Determination of the shear strain between [100] and [001] at which LuYTl6 (P4/mmm) attains a prescribed mean nearest-neighbour distance

The following question is considered: at which shear strain between [100] and [001] is a mean nearest-neighbour distance of 3.299 Å obtained for LuYTl6 (P4/mmm), within 0.003 Å? It is answered by calculations with r2SCAN in VASP. The settings open to calculation are restricted to 0, +1.5, +3 and +4.5 %.

At +4.5 %, the first run yields 3.248 Å. A value that is too low was obtained in the first run, which used the end point of the range of settings. The remaining settings all lie on one side of it, and +1.5 % is taken next. It gives 3.298 Å. The deviation from the target of 3.299 Å is within the tolerance, so the search stops here, after two runs in all.